Searching among crystals of three elements for a given mean nearest-neighbour distance

Our task is to find, among 13 crystals of three elements, a crystal whose mean nearest-neighbour distance is 2.40 Å, within 0.04 Å. Each candidate is calculated in turn with PBEsol, using Quantum ESPRESSO. Before any calculation, we already know the mean atomic mass of each candidate, as listed below.

```
candidate,mean atomic mass (u)
HfGeO3 (R3m),59.82
PbSnS2 (R-3m),97.51
Ga4AsP3 (Amm2),55.84
Ru3CN2 (Amm2),57.21
Zn2NiAu (Heusler),96.61
Li8SeS3 (Pm-3m),19.22
Zr5Hf5Pt6 (Amm2),157.44
Ta2NbN3 (P-3m1),82.80
TaWGe (P3m1),145.81
Mg3Cu3P4 (P-43m),38.74
RbLiF2 (C2/c),32.60
Pb3SeS2 (Immm),127.45
Ba4Cl5F3 (P-43m),65.30
```

To choose the next candidate, we use a trend seen in earlier results for crystals of three elements: where the mean atomic mass is higher, the mean nearest-neighbour distance is mostly larger as well.

First we calculate PbSnS2 and find 2.89 Å. The result is above the target. We therefore try Mg3Cu3P4, with a lower mean atomic mass of 38.74 u, and obtain 2.39 Å. This crystal meets the requirement, which completes the search.